Calculations with r2SCAN+D3(BJ) in GPAW, made for one candidate at a time, are to find which of 11 crystals of two elements has an elastic constant C44 of 4.0 GPa, within 1.0 GPa. The table below lists the volume per atom of each candidate, taken from calculations made earlier.

| candidate | volume per atom (Å³) |
|---|---|
| SnI4 (P-43m) | 46.706 |
| Rb2S (antifluorite) | 38.212 |
| PtSe2 (CdI2 type) | 20.770 |
| HgTe (zinc blende) | 34.938 |
| Li3P (Fm-3m) | 12.681 |
| Mg2Sn (antifluorite) | 25.232 |
| HgCl (I4/mmm) | 27.134 |
| TiTe2 (CdI2 type) | 26.774 |
| ZrTe2 (CdI2 type) | 30.487 |
| AgCl (rock salt) | 20.830 |
| AlAs (wurtzite) | 22.648 |

For crystals of two elements, previous results indicate that the elastic constant C44 is mostly lower where the volume per atom is larger. The search uses this to select candidates. The calculation for the first candidate, ZrTe2, yields 15.7 GPa. To bring the value down, a crystal with a larger volume per atom is needed. Rb2S, with 38.212 Å³, gives 6.8 GPa. This is too high, so a crystal with a larger volume per atom comes next: SnI4, with a volume per atom of 46.706 Å³. It gives 4.3 GPa. This crystal is therefore the one sought, and the search ends.